Among 10 crystals of space group P4/nmm, I look for one with an effective electron mass of 0.118 mₑ, allowing 0.020 mₑ either way. Each candidate is calculated separately with PBEsol in GPAW 26.7.0.

The following table lists the band gap for every candidate, as known from earlier calculations.

| candidate | band gap (eV) |
|---|---|
| SrAgTeF | 1.32 |
| CsNaS | 2.54 |
| KMgAs | 1.22 |
| Na2InH4O4F | 3.19 |
| BaAgTeF | 1.53 |
| RbKO | 1.54 |
| NaCuS | 0.34 |
| Na2InH4IO4 | 3.14 |
| CaClF | 5.51 |
| CaAgTeF | 1.33 |

I choose the next candidate using a trend from earlier results: in crystals of space group P4/nmm, a larger band gap mostly comes with a larger effective electron mass.

For SrAgTeF, the first crystal I calculate, the result is 0.209 mₑ. That is too high, so I turn to a crystal with a smaller band gap: NaCuS, whose band gap is 0.34 eV. It gives 0.106 mₑ. So this is the crystal the search was after, and I stop here.